### Finding the volume per atom that gives GaN (rock salt) the wanted pressure

For GaN (rock salt), the task is to tune the volume per atom until the pressure is -3.4 GPa to within 0.6 GPa. The calculations were done with BLYP in the unnamed code. For reference, the setup only allows runs at 9.714, 9.735, 9.916, 9.923 and 10.32 Å³.

First run: 9.714 Å³, giving 8.2 GPa. The value so far is too high. Since a smaller volume means a higher pressure, the next setting to try is 9.916 Å³, which gave 3.9 GPa. Going by a straight line through the previous two points, the target should be near 10.259 Å³. At 10.32 Å³, the nearest setting on offer, the result is -3.2 GPa. That's within the tolerance, so the search is done.

All of the runs mentioned so far are collected here, oldest first:

| volume per atom (Å³) | pressure (GPa) |
|---|---|
| 9.714 | 8.2 |
| 9.916 | 3.9 |
| 10.32 | -3.2 |